At what pressure does the Fermi velocity of HfN (rock salt) come to 11.150 ×10⁵ m/s within 0.010 ×10⁵ m/s? I determined this with PBEsol calculations in Quantum ESPRESSO. The available runs cover 0, 2, 4, 6 and 8 GPa and nothing in between.

The run at 0 GPa comes out at 11.014 ×10⁵ m/s.
My first run used a setting at one end of the available range, and the value came out too low. That left only the settings on one side. I ran 4 GPa next, and it gave 11.148 ×10⁵ m/s.
This result meets the target within the tolerance, and two runs were enough.